The question here is the strain along [001] under uniaxial stress at which the minimum direct gap of ZrHfO4 (P-4m2) comes to 4.311 eV, within 0.002 eV. It is answered by calculations with optB88-vdW in CP2K. The crystal structures had been relaxed beforehand with PBE. Calculations can be done at -1.6, -0.8, 0, +0.8 and +1.6 % and at no other setting.

A first calculation at -0.8 % yields 4.306 eV. This is too low, and one run does not show which way to go, so a second run is made at +0.8 %. It gives 4.324 eV. By a linear estimate from the last two runs, the target lies at about -0.36 %. The next run is at 0 %, the nearest available setting, and gives 4.314 eV. Since -0.8 % and 0 % are neighbours and their results bracket 4.311 eV without either falling within the tolerance, the search stops here. Of the two, 0 % is closer, at 4.314 eV, and a straight line between them meets the target at about -0.30 %.